Search among crystals that contain antimony for a target mean nearest-neighbour distance

To find which of 11 crystals that contain antimony reaches a mean nearest-neighbour distance of 2.2507 Å within 0.0200 Å, we ran PET-OMat-S calculations in UPET 0.3.1, one candidate at a time. For each candidate, the mean atomic mass was known beforehand:

```
candidate	structure	mean atomic mass (u)
AlGaInSb3	Cc	96
Al5GaSb3As2P	Pm	63
In5Sb2AsP2	Cm	95
Al2In3Sb5	I-4m2	101
MgSb2O6	P4_2/mnm	40
Ga2In2SbP3	Cm	73
GdMn2Sb2	P-3m1	102
K3Bi2SbO9	P4/mmm	53
Ga7SbAs6	I-4m2	76
In6Sb5N	P-4m2	109
LiSbSe2	P4/mmm	72
```

The choice followed earlier results for crystals that contain antimony, in which a higher mean atomic mass was mostly accompanied by a larger mean nearest-neighbour distance.

1. We started with In5Sb2AsP2, which gave 2.6578 Å.
2. The value was above the target. We moved to a lower mean atomic mass and took Al5GaSb3As2P (63 u), which gave 2.5254 Å.
3. Since the result was too high, we chose MgSb2O6, with a lower mean atomic mass (40 u). Its result was 2.0179 Å.
4. Joining the last two results by a straight line gave a mean atomic mass of about 51 u. We took K3Bi2SbO9, the nearest remaining candidate at 53 u, and got 2.2501 Å.

That matched the target of 2.2507 Å, and no further crystals were checked.